Setting the density of FeNiBi2O6 (R3) by varying the strain along [0001] under uniaxial stress

Which strain along [0001] under uniaxial stress gives FeNiBi2O6 (R3) a density of 9.189 g/cm³, within 0.006 g/cm³? We address this with PBEsol calculations in VASP 6.6.1. Calculations are available only at 0, +0.75, +1.5 and +2.25 %.

The first run, at +1.5 %, gives 9.151 g/cm³.

The result to date is too low. The next step follows from the fact that stretching a crystal usually lowers its density. Setting 0 % gives 9.226 g/cm³.

Fitting a straight line to the last two points gives roughly +0.74 %. The nearest setting we can use is +0.75 %. It returns 9.189 g/cm³.

It matches 9.189 g/cm³ within the tolerance. The search ends after three runs.